**The biaxial strain in the (001) plane that gives La3Re2O10 (C2/m) a chosen volume per atom**

Here, PBE calculations in VASP locate the biaxial strain in the (001) plane that gives La3Re2O10 (C2/m) a volume per atom of 13.59 Å³ to within 0.01 Å³. Only the settings -2.25, -1.5, -0.75 and 0 % are available for this search.

A first run at 0 % returns 13.66 Å³. So far the result is too high, and stretching a crystal usually gives it more volume. The next run therefore uses -0.75 % and yields 13.59 Å³. The value falls within the tolerance of the target, which ends the search.